**Finding the biaxial strain in the (001) plane at which AlNiF5 (Immm) attains a chosen in-plane stress**

This section concerns the biaxial strain in the (001) plane needed for the in-plane stress of AlNiF5 (Immm) to reach 3.302 GPa, within a tolerance of 0.400 GPa. I ran PBEsol calculations in VASP at successive settings. Calculations can be carried out only at the following settings: -1.6, -0.8, +0.8 and +1.6 %.

I began at +1.6 % and obtained 4.163 GPa. It is known that more stretching needs more tensile stress. As my value so far was too high, I moved to +0.8 %, where the calculation gave 2.185 GPa. Neither +0.8 % nor +1.6 % brought the result within the tolerance, although these adjacent settings bracket the target of 3.302 GPa. The best of the two is +1.6 %, at 4.163 GPa. By linear interpolation, the target would be met at approximately +1.25 %.